# Finding the strain along [100] under uniaxial stress that gives Y2AlInN4 (P-4m2) the uniaxial stress I want

To find the strain along [100] under uniaxial stress at which Y2AlInN4 (P-4m2) has a uniaxial stress of −0.44 GPa (within 0.10 GPa), I ran a series of PBE calculations with VASP. The calculations can only be done at -1, -0.5, +0.5 and +1 %, not at values in between.

At −1 %, the first result is −0.96 GPa.
Because more stretching needs more tensile stress, a result that is too low points toward −0.5 %. Running that setting gives −0.48 GPa.
This is close enough to the target of −0.44 GPa, and the search ends after two runs.